### Finding a crystal with a chosen effective electron mass among crystals that contain yttrium

We search 11 crystals that contain yttrium for an effective electron mass of 1.645 mₑ, allowing 0.060 mₑ either way. One candidate at a time, the effective electron mass is calculated with PBEsol in Quantum ESPRESSO 7.5. Earlier calculations provide the band gap of every candidate, as listed here.

```
candidate    structure  band gap (eV)
YAl3Ga3InN8         Pm            1.9
YScIn2N4          Pmm2            1.5
YSc2InN4        P4/mmm            0.3
LiYTe2            R-3m            0.7
YScSi2O7          C2/m            4.7
Y2GaBN4           P3m1            0.8
YGa2InO6         P-3m1            1.9
YSc2Al3N6         P2/m            0.7
LaYSc2O6         P-3m1            3.3
Y2Ti2O7          Fd-3m            2.9
YAl4N5            I4/m            2.4
```

Earlier results for crystals that contain yttrium show that those with a larger band gap mostly have a larger effective electron mass as well. We use this to guide the choice among the candidates. First up is YSc2InN4. Its effective electron mass is 0.097 mₑ. Too low. The next candidate should have a larger band gap, so we pick LaYSc2O6, with 3.3 eV, and get 0.944 mₑ. We are too low, which points to a crystal with a larger band gap. With 4.7 eV, YScSi2O7 fits, and it gives 1.972 mₑ. Here the search stops. If we follow the rule that guided it and take the results so far into account, the wanted crystal should have a band gap no lower than 3.3 eV and no higher than 4.7 eV. No untried candidate lies in that interval. Our closest result was for YScSi2O7, which gave 1.972 mₑ.